**Finding the pressure at which KLaSn2O6 (P4/mmm) reaches a target volume per atom**

The goal is a volume per atom of 13.68 Å³ for KLaSn2O6 (P4/mmm), within 0.04 Å³, by adjusting the pressure. The runs below were done with CHGNet 0.3.0 in the chgnet package. Only the following settings can be run: 0, 2.5, 5, 7.5 and 10 GPa.

The first run, at 7.5 GPa, gives 13.27 Å³. So far the result is too low, and because pressure lowers the volume per atom, the search moves to 5 GPa. That run gives 13.45 Å³. A straight line through the last two runs reaches the target at about 1.8 GPa. The nearest available setting is 2.5 GPa, which gives 13.66 Å³. That is within tolerance of the target, so the search stops here.